Searching crystals of space group P-6m2 for a target degree of spin polarisation near the Fermi level

The aim was to find, among 13 crystals of space group P-6m2, a crystal whose degree of spin polarisation near the Fermi level equals 13.2 % to within 3.0 %. Each candidate was calculated in turn using PBEsol in VASP 6.6.1. The geometries were taken from earlier relaxations performed with PBE. The mean atomic mass, which is already known for every candidate, is listed below.

| candidate | mean atomic mass (u) |
|---|---|
| CoBC | 27.25 |
| FeBC | 26.22 |
| V3Fe3Sn2 | 69.72 |
| Mn6SnBi | 82.16 |
| Mn2SbAs | 76.64 |
| Fe3W3Sn2 | 119.56 |
| Mn2BiSb | 110.15 |
| V2SeS | 53.23 |
| Fe3Mo3Sn2 | 86.60 |
| GaFe6Sn | 65.44 |
| Mn2PbSb | 109.71 |
| Fe2BiP | 87.91 |
| MnBC | 25.92 |

Among crystals of space group P-6m2, earlier results show that a higher mean atomic mass generally goes with a lower degree of spin polarisation near the Fermi level. This trend guided the choice of candidates.

1. The initial candidate was MnBC, whose degree of spin polarisation near the Fermi level came out at 41.4 %.
2. The result lies above the target. The next candidate, V2SeS, has a higher mean atomic mass (53.23 u) and gave 25.6 %.
3. A straight line through the last two results places the target at a mean atomic mass of about 74.66 u. Of the remaining candidates, Mn2SbAs (76.64 u) comes closest, and it gave 2.5 %.
4. Linear estimation from the two most recent results points to a mean atomic mass of about 65.80 u. Among the remaining crystals, GaFe6Sn, with 65.44 u, is closest and gave 26.1 %.
5. Fitting a straight line to the last two results suggests a mean atomic mass of roughly 71.56 u. V3Fe3Sn2, at 69.72 u, is the closest of the candidates left and gave 12.8 %.

This crystal thus satisfies the target of 13.2 % and concludes the search.